## Search over pressure for a wanted lattice parameter a of Si3C (P-4m2)

The pressure at which the lattice parameter a of Si3C (P-4m2) reaches 3.411 Å, within 0.004 Å, was determined by calculations with PBE in the unnamed code. No runs can be made at settings other than 0, 3, 6 and 9 GPa.

The search was started at 9 GPa, where 3.361 Å was obtained. It is known that pressure usually shortens the lattice parameters. With the current value too low, the search was therefore moved to 3 GPa, where 3.411 Å was found. The target of 3.411 Å is met within the tolerance, so no further runs were needed.